This part searches for a value of the share of P replaced by As that brings the density of LiZnP (half-Heusler) to 4.0 g/cm³. Results within 0.1 g/cm³ count as a match. The method is RPBE, and the program is GPAW. The calculations can only be done at 0, 25, 50, 75 and 100 %.

A first run is made at 25 %. It gives 3.7 g/cm³. The first result is too low. It is not yet clear which way to go. To find out, a run at 50 % follows. It gives 4.0 g/cm³. The target of 4.0 g/cm³ is met within the tolerance. The search took two runs.